We search 9 crystals that contain tellurium for a maximum zone-centre phonon frequency without LO shift of 176.25 cm⁻¹, allowing 6.00 cm⁻¹. One candidate at a time is calculated with PET-OMAD-S in UPET.

Earlier calculations give the mean nearest-neighbour distance of each candidate:

| candidate | structure | mean nearest-neighbour distance (Å) |
|---|---|---|
| K4PbTe3 | I4/mcm | 3.25 |
| CdHgTeS | R3m | 2.61 |
| Cu2Ag2TeSe | P4mm | 2.66 |
| ZnCd2HgTe4 | P-4m2 | 2.75 |
| LiAlTe2 | I-42d | 2.65 |
| ZnPbTe2 | P-4m2 | 2.77 |
| CdHg3Te2Se2 | Pm | 2.69 |
| Ga4Te2SeS | Cm | 2.59 |
| GeSnTeS | R3m | 2.79 |

Guide for the search: in earlier results for crystals that contain tellurium, a larger mean nearest-neighbour distance mostly came with a lower maximum zone-centre phonon frequency without LO shift. First comes CdHgTeS, whose maximum zone-centre phonon frequency without LO shift is 255.54 cm⁻¹. This is too high, so the next candidate has a larger mean nearest-neighbour distance: ZnPbTe2, at 2.77 Å. It gives 158.36 cm⁻¹. Joining the last two results by a straight line gives a mean nearest-neighbour distance of about 2.74 Å. Among those left, ZnCd2HgTe4, at 2.75 Å, is nearest. Its result is 177.00 cm⁻¹. That meets the tolerance. The search ends here after three runs.